For V3Co (Pm-3n), the strain along [110] under uniaxial stress giving a volume per atom of 12.13 Å³ within 0.01 Å³ is located with HSE06 calculations in the unnamed code. Runs exist for 0, +1, +2 and +3 % and for no other setting.

We start at 0 %, which gives 12.08 Å³. Because stretching a crystal usually gives it more volume, a value that is too low calls for +2 %. This gives 12.18 Å³. A straight line through the last two runs reaches the target at about +1.0 %. The nearest available setting, +1 %, gives 12.13 Å³. This lies within tolerance, so the search stops after three runs.